Setting the lattice parameter a of Cs3Sb (Fm-3m) by varying the share of Sb replaced by Bi

Our question concerns Cs3Sb (Fm-3m): which share of Sb replaced by Bi yields a lattice parameter a of 9.491 Å within 0.010 Å? We proceed by running LAK calculations in VASP 6.6.1. Calculations are available only at 0, 25, 50, 75 and 100 %, so the answer has to be one of these settings.

At 0 %, the starting point, the result is 9.312 Å.

50 % comes next, because the first run sat at an extreme of the range and fell short. It gives 9.410 Å.

The linear estimate from the last two runs is about 91 %. The nearest setting we can use is 100 %, giving 9.511 Å.

The target is bracketed by 50 % and 100 %, so we run at 75 % next and find 9.461 Å.

No available setting meets the tolerance. The neighbouring settings 75 % and 100 % bracket 9.491 Å, yet both miss it. 100 % comes closest, with 9.511 Å, and linear interpolation puts the target at roughly 90 %.

Here, in the order they were made, are all the runs discussed above.

```
share replaced (%)	a (Å)
0	9.312
50	9.410
100	9.511
75	9.461
```